The question is this. At what biaxial strain in its plane does the minimum direct gap of GeTe (single layer) reach 0.584 eV, within 0.020 eV? We answer it with PBEsol calculations in VASP. Only a fixed set of settings is allowed: -1.5, 0, +1.5 and +3 %.

Run one, at 0 %, returns 0.764 eV. The value is above the target. To find out which way to move, we add a run at +1.5 %. This gives 0.863 eV. A straight line through the last two runs reaches the target at about -2.7 %. The nearest setting available is -1.5 %. It gives 0.579 eV. That is close enough to 0.584 eV. The search stops after three runs.